We want to find the biaxial strain in the (001) plane at which Al3AsP2 (Imm2) has a mean nearest-neighbour distance of 2.3740 Å, to within 0.0010 Å. The calculations use LDA in GPAW. Calculations can be done at 0, +0.8, +1.6 and +2.4 % and at no other settings.

At 0 %, the first result is 2.3663 Å. The current value is too low. From physics, stretching a crystal usually moves its atoms apart, so the search moves on to +0.8 %. The result is 2.3720 Å. That step went the right way but not far enough, so we go further, to +1.6 %. It gives 2.3777 Å. So the search ends without a match. Between +0.8 % and +1.6 % the result crosses 2.3740 Å, yet both results miss the tolerance. We report +0.8 %, which gives 2.3720 Å, as the closest. A linear estimate puts the target at about +1.08 %.